Our goal was a minimum direct gap of 3.838 eV, within 0.010 eV, for KYS2 (R-3m). The question was which pressure gave this, and we found out by calculation with HSE06@PBE in GPAW 26.7.0. We did not relax the structures in this step. They had already been relaxed with PBEsol. We could only run calculations at 0, 2, 4 and 6 GPa, so we limited the search to these settings.

We started at 0 GPa and got 4.120 eV. We had started at one end of the range, and the result there was already too high. Because no setting lay further out on that side, the search could only continue in the other direction. The next run used 2 GPa and returned 4.021 eV. A straight line through the last two runs reached the target at about 5.7 GPa. The nearest setting available was 6 GPa, which gave 3.834 eV. That was close enough, and the search ended here.